The density of Nb2SeS3 (P3m1) is to be brought to 5.264 g/cm³, within 0.020 g/cm³, by adjusting the biaxial strain in the (0001) plane. All runs use PBE+D3(BJ) in GPAW. Only the settings -2, -1, 0, +1 and +2 % are accessible to the calculations.

A first calculation is made at +2 %, with the result 5.027 g/cm³. At this stage the result is too low. It is known that stretching a crystal usually lowers its density. The search therefore moves to +1 %, where the value is 5.101 g/cm³.

The straight line through the previous two results meets the target at about −1.2 %. Taking the nearest available setting, −1 %, the value obtained is 5.256 g/cm³. This lies within the tolerance, and the search ends here.